Finding a crystal with a chosen formation energy among crystals of space group Fm-3m that contain bromine

Among 10 crystals of space group Fm-3m that contain bromine, we search for one with a formation energy of -1.56 eV/atom within 0.04 eV/atom, calculating each candidate separately with PBEsol in VASP 6.6.1.

The mean nearest-neighbour distance of each candidate is known from earlier calculations and is listed in the table below.

| candidate | mean nearest-neighbour distance (Å) |
|---|---|
| Cs3ErBr6 | 3.11 |
| K2CuPbBr6 | 2.83 |
| Rb2CuPbBr6 | 2.84 |
| CsRbCd2Br6 | 2.96 |
| Cs2PtBr6 | 2.76 |
| Cs2SnBr6 | 2.89 |
| Cs2CuPbBr6 | 2.85 |
| YAg3Br6 | 2.92 |
| Cs3LaBr6 | 3.24 |
| Na2CuPbBr6 | 2.81 |

Earlier results for crystals of space group Fm-3m that contain bromine show that those with a larger mean nearest-neighbour distance mostly have a lower formation energy. This was used to guide the choice of the next candidate.

The first calculation, for YAg3Br6, gives -0.65 eV/atom.

The result is above the target, so we choose a crystal with a larger mean nearest-neighbour distance, namely Cs3LaBr6 (3.24 Å). It gives -1.96 eV/atom.

The last two results give a linear estimate of about 3.14 Å for the mean nearest-neighbour distance. Among the candidates left, Cs3ErBr6 is closest with 3.11 Å, and its result is -1.89 eV/atom.

The value lies below the target. The next candidate, CsRbCd2Br6, has a smaller mean nearest-neighbour distance of 2.96 Å and gives -1.35 eV/atom.

From the results so far and the rule that guided the search, the wanted crystal should have a mean nearest-neighbour distance between 2.96 Å and 3.11 Å. None of the untried candidates lies in this range. The closest result was that of CsRbCd2Br6, with -1.35 eV/atom.